### Finding a crystal with a wanted effective electron mass among crystals of three elements

In this example, the question is which of 14 crystals of three elements has an effective electron mass of 0.735 mₑ, within 0.050 mₑ. We calculate the effective electron mass for one candidate at a time, using WC in GPAW 26.7.0. As a preparation step, all crystal structures were relaxed with PBEsol. Before we start, let's look at the minimum direct gap of each candidate, as found in earlier calculations.

| candidate | structure | minimum direct gap (eV) |
|---|---|---|
| Mg2HgS3 | P3m1 | 1.005 |
| Sr4As2O | I4/mmm | 1.179 |
| ZnPb2Se3 | P3m1 | 1.242 |
| SrCaO2 | P-6m2 | 3.305 |
| ScAlO3 | C2/m | 4.375 |
| ScInO3 | C2/m | 2.955 |
| MgTa2O6 | P4_2/mnm | 2.937 |
| Zn6TeS5 | P31m | 1.678 |
| GaIn2P3 | I-4m2 | 0.780 |
| MgZn2S3 | P3m1 | 2.218 |
| ScGaO3 | P6_3/mmc | 2.067 |
| Be2CdN2 | P-3m1 | 1.564 |
| LiBiO3 | R-3c | 0.831 |
| AlInO3 | R32 | 2.794 |

Since earlier results for crystals of three elements show that a larger minimum direct gap mostly comes with a larger effective electron mass, the minimum direct gap gives us a hint about where to look. The first candidate is MgZn2S3, and its effective electron mass comes out as 0.184 mₑ. This is too low, so a crystal with a larger minimum direct gap is taken next: SrCaO2, with 3.305 eV. It gives 0.759 mₑ. Here we have found the crystal we wanted, after two runs.